### Searching crystals of space group P-3m1 for a target effective hole mass

The aim is to find, among 11 crystals of space group P-3m1, one with an effective hole mass of 0.513 mₑ (tolerance 0.020 mₑ). Each candidate is calculated in turn with LDA (VWN) in FLEUR. Relaxation of the structures was done earlier with rev-vdW-DF2.

The band gap of each candidate is known from earlier calculations and listed below.

| candidate | band gap (eV) |
|---|---|
| Sc4GeTe7 | 0.34 |
| HfSnS4 | 0.78 |
| Ba2Bi2Se5 | 0.41 |
| Ca2Bi2Se5 | 0.70 |
| ZrSnS4 | 0.69 |
| GeBi4Te7 | 0.36 |
| ZnCdSe2 | 0.73 |
| Sc2Ge2Se5 | 0.72 |
| Lu2Ge2O5 | 0.65 |
| WMoO4 | 0.39 |
| Sc2Ge2S5 | 0.86 |

Following earlier results for crystals of space group P-3m1, in which a larger band gap mostly came with a larger effective hole mass, the choice is made accordingly.

The first candidate is ZnCdSe2, with an effective hole mass of 0.784 mₑ. Since the value is too high, we pick Lu2Ge2O5 with its smaller band gap (0.65 eV) and obtain 1.846 mₑ. Lu2Ge2O5 took the value further from the target despite its band gap, so the rule of thumb has limits here. We continue. Since the value is too high, we pick Sc4GeTe7 with its smaller band gap (0.34 eV) and obtain 0.392 mₑ. From a straight line through the last two points, the band gap should be near 0.37 eV. We choose GeBi4Te7, with 0.36 eV, and obtain 0.084 mₑ. With GeBi4Te7, the value went the wrong way, which shows that the band gap is not the only factor. We go on. Since the value is too low, we pick Ba2Bi2Se5 with its larger band gap (0.41 eV) and obtain 0.508 mₑ. That matches 0.513 mₑ within tolerance, and this crystal is the one looked for, found after five runs.